Finding the biaxial strain in the (001) plane at which Ga3InSb2As2 (Cmm2) reaches a chosen density

In this exercise we ask at which biaxial strain in the (001) plane the density of Ga3InSb2As2 (Cmm2) reaches 5.319 g/cm³, within 0.008 g/cm³. We answer the question with PBE calculations in VASP 6.6.1. Only -1, 0, +1 and +2 % are available as settings for the runs, and any answer must be chosen from among them.

A first run at 0 % gives a value of 5.254 g/cm³.

Since the value is too low and stretching a crystal usually lowers its density, there is no need to test settings on the other side. The next run, at -1 %, produces 5.313 g/cm³.

This lies within the tolerance of the target, so the search ends here.